Which of 12 films that contain silicon reaches an ionisation energy of 10.087 eV within 0.200 eV? I address this with HSE06@PBE calculations in GPAW, one candidate after another. For the crystal structures, I relied on a prior relaxation performed with r2SCAN. I start from the band gap values of the candidates, known from earlier calculations and collected in the following table.

```
candidate	crystal structure	film	band gap (eV)
Li2SiO3(110)	Cmc2_1	13.7 Å	6.221
SiGe2(100)	C2/m	11.9 Å, H-capped	1.554
SiGe2Sn(110)	I-42d	8.4 Å, H-capped	1.717
ZrSiO4(110)	I4_1/amd	4.7 Å	5.907
K2SiF6(110)	Fm-3m	11.4 Å	8.988
ZnSiN2(100)	Pna2_1	7.9 Å	3.442
Si3Ge(110)	Cmcm	12.7 Å, H-capped	1.499
Si2N2O(010)	Cmc2_1	5.5 Å	4.085
ZrSiGe2O8(100)	Cmmm	9.3 Å	2.733
Si3Sn(100)	Pmn2_1	6.0 Å, H-capped	2.036
HfSiC2(11-20)	P3m1	6.7 Å	1.929
SiGeO4(100)	Cmmm	6.1 Å	5.237
```

Earlier results for films that contain silicon show that those with a larger band gap mostly have a higher ionisation energy. I use this trend to guide the choice of the next candidate.

1. I start with Si3Sn(100), whose ionisation energy comes out as 5.133 eV.
2. With the result below the target, I move to K2SiF6(110), whose band gap of 8.988 eV is larger. The calculation gives 10.105 eV.

The value agrees with 10.087 eV within the tolerance, so this crystal is the answer to the search.